The question here is at which biaxial strain in the (0001) plane the mean nearest-neighbour distance of ScTaC2 (R-3m) reaches 2.2561 Å, within 0.0020 Å. I answered it with PBE calculations in GPAW. Results can be computed for -0.8, 0, +0.8 and +1.6 %, but not for any other setting.

The search begins at 0 %. Here the result is 2.2511 Å.

So far the result is too low. Since stretching a crystal usually moves its atoms apart, the next setting should be +0.8 %. The run with +0.8 % gives 2.2594 Å. No setting meets the target of 2.2561 Å. It falls between the results for 0 % and +0.8 %, which are neighbours. Both results miss the tolerance. The best choice is +0.8 %, which gives 2.2594 Å. Linear interpolation puts the target at about +0.48 %.